Here's a search through 11 crystals of space group Pnma for a mean nearest-neighbour distance of 3.0836 Å (tolerance 0.0400 Å). Each mean nearest-neighbour distance is a vdW-DF-C09 calculation in SIESTA, done one candidate at a time. The mean atomic mass is already known for every candidate:

```
candidate,mean atomic mass (u)
SrCaSn,82.14
PbF2,81.73
PbBr2,122.34
SrZrO3,45.37
PbH2,69.74
GeS,52.34
CaH2,14.03
PbCl2,92.70
SrCaGe,66.78
SnBr2,92.84
BiSCl,92.16
```

Looking at earlier results for crystals of space group Pnma, those with a higher mean atomic mass tend to have a larger mean nearest-neighbour distance. I used that to pick candidates.

I started with CaH2, which gives 2.2706 Å. That's too low, so next is a crystal with a higher mean atomic mass: PbH2, at 69.74 u. It gives 2.0161 Å. PbH2 went in the opposite direction to what the mean atomic mass suggested, so the mean atomic mass is only a rough guide. Since the result is below the target, I picked a crystal with a higher mean atomic mass, PbBr2 with 122.34 u, and got 3.0464 Å. This crystal fits 3.0836 Å, which means the search is over after three runs.